**Finding a crystal with the wanted effective electron mass among crystals that contain yttrium**

Out of 10 crystals that contain yttrium, I wanted one whose effective electron mass came to 0.481 mₑ within 0.020 mₑ. I ran TPSS calculations in VASP 6.6.1, one candidate after another.

Values of band gap for all candidates were available from earlier calculations, as follows:

```
candidate          structure  band gap (eV)
YAlN2                   R-3m            0.7
Y4Hf3SnO14              R-3m            3.6
YInN2                    R3m            0.6
YGaN2                   R-3m            1.5
YScInN3                 P3m1            1.2
YGaN2                  P-4m2            0.4
YSc2GaN4                R-3m            0.5
Y2GaN3                    Cm            1.2
YAlO3                 I4/mcm            3.7
YAlO3       cubic perovskite            2.9
```

Among crystals that contain yttrium, earlier results showed band gap and effective electron mass mostly rising together: a larger band gap usually meant a larger effective electron mass. This guided the choice.

I started with Y2GaN3, which gave 0.237 mₑ.

The result was below the target, so the next candidate needed a larger band gap. I chose Y4Hf3SnO14 (3.6 eV), which gave 0.630 mₑ.

A linear estimate from the previous two results put the target at a band gap near 2.7 eV. Next was YAlO3 (cubic perovskite), whose band gap of 2.9 eV was the closest left, and it came out at 0.451 mₑ.

No untried candidate had a band gap between 2.9 eV and 3.6 eV, which is where the results and the search rule placed the crystal we were after. I closed the search at that point. The closest value came from YAlO3 (cubic perovskite), at 0.451 mₑ.